The task for TaN (rock salt) is to find the pressure that brings its lattice parameter a to 4.360 Å, within 0.001 Å, using HSE06 calculations in the unnamed code. We can run at 0, 2.5, 5 and 7.5 GPa, with nothing in between.

At 0 GPa, the first calculation returns 4.380 Å. Current result is too high, and pressure usually shortens the lattice parameters. That points to 2.5 GPa, which comes out at 4.370 Å. A straight line through the last two runs reaches the target near 5.0 GPa. The nearest available setting is 5 GPa, which gives 4.361 Å. Close enough to 4.360 Å. Done after three runs.

Below is the full list of runs, kept in the order in which they were done.

```json
[
  {"pressure (GPa)": 0, "a (Å)": 4.380},
  {"pressure (GPa)": 2.5, "a (Å)": 4.370},
  {"pressure (GPa)": 5, "a (Å)": 4.361}
]
```